Finding the pressure that gives ZnTe (zinc blende) a chosen volume per atom

At which pressure does the volume per atom of ZnTe (zinc blende) reach 25.783 Å³ within 0.040 Å³? Determined by calculations with LDA in GPAW. Only the settings 0, 0.5, 1, 1.5 and 2 GPa are available for runs.

Starting at 1.5 GPa, the result is 25.990 Å³.

As pressure lowers the volume per atom, a value that is too high points to 2 GPa. That run gives 25.788 Å³.

That matches 25.783 Å³ within tolerance, and the search stops here, after two runs.